### Matching a wanted minimum direct gap across crystals that contain mercury

Which of 11 crystals that contain mercury has a minimum direct gap of 0.60 eV, within 0.06 eV? We calculate the minimum direct gap for one candidate at a time, with PBEsol in GPAW. All structures are first relaxed with r2SCAN. Only then do we compute the values.

The mean atomic mass needs no new calculation. The table shows it for each candidate.

```
candidate,structure,mean atomic mass (u)
Ba2HgB2O6,R-3m,54
ZnCd2HgTe4,P3m1,125
Cd2HgSeS2,Imm2,95
HgSn2C3N6,C2/m,47
ZnHgS2,Cm,83
MgCdHgTe3,Imm2,120
Ca2HgB2O6,R-3m,36
MgZnHgTe3,Cm,112
MgCdHg2Te4,Pmm2,131
BaHgGeSe4,Ama2,104
ZnBeHgTe3,Cm,110
```

For crystals that contain mercury, earlier results link the two properties: when the mean atomic mass is higher, the minimum direct gap is mostly smaller. We choose candidates with this in mind.

Candidate one is HgSn2C3N6. The calculation gives 1.66 eV. The result lies above the target. The next candidate needs a higher mean atomic mass. We take ZnBeHgTe3 (110 u) and get 0.85 eV. We draw a straight line through the last two points. It predicts the target near a mean atomic mass of 129 u. The closest remaining candidate is MgCdHg2Te4 (131 u). Its result is 0.25 eV. A straight line through the two latest results points to a mean atomic mass near 119 u. The remaining candidate closest to this is MgCdHgTe3 (120 u). The calculation yields 0.53 eV. The last two results give a linear estimate: a mean atomic mass of about 117 u. We take MgZnHgTe3, at 112 u, as the nearest remaining candidate. It gives 0.70 eV. The search ends here without a match. The results so far and the search rule place the wanted mean atomic mass between 112 u and 120 u. No untried candidate falls in that range. The closest result is that of MgCdHgTe3, with 0.53 eV.